For ZrO2 (P2_1/c), the strain along [001] under uniaxial stress that gives a volume per atom of 11.60 Å³ within 0.02 Å³ is determined with PBEsol, using VASP 6.6.1. No settings other than -4.5, -3, -1.5 and 0 % can be used for runs.

A first run is made at 0 % and gives 11.65 Å³. Because stretching a crystal usually gives it more volume, and the value so far is too high, the search was moved to -3 %. A value of 11.41 Å³ was found. A run at -1.5 % follows, as the target lies between the results at -3 % and 0 %. The value obtained is 11.53 Å³. 11.60 Å³ is bracketed by the results for -1.5 % and 0 %, two neighbouring settings, but neither result is within the tolerance, so no setting is found. The nearest result, 11.65 Å³, was obtained for 0 %. Interpolation along a straight line between the two gives about -0.6 %.

A complete list of the runs, in the order in which they were carried out, is given below.

| strain (%) | volume per atom (Å³) |
|---|---|
| 0 | 11.65 |
| -3 | 11.41 |
| -1.5 | 11.53 |